## Adjustment of biaxial strain in its plane to reach the required effective hole mass of AlGaIn4Te3Se3 (single layer)

At which biaxial strain in its plane does the effective hole mass of AlGaIn4Te3Se3 (single layer) come to 2.458 mₑ, within 0.040 mₑ? Calculations with r2SCAN in VASP answer this. The accessible settings are limited to -0.75, 0, +0.75 and +1.5 %.

At 0 %, the first result is 2.730 mₑ. With the value too high and no direction yet known, the next setting is +1.5 %. Result: 2.210 mₑ. A straight line through the last two runs reaches the target at about +0.78 %. The nearest available setting is +0.75 %, which gives 2.450 mₑ. The target of 2.458 mₑ is met within tolerance, and the search stops here.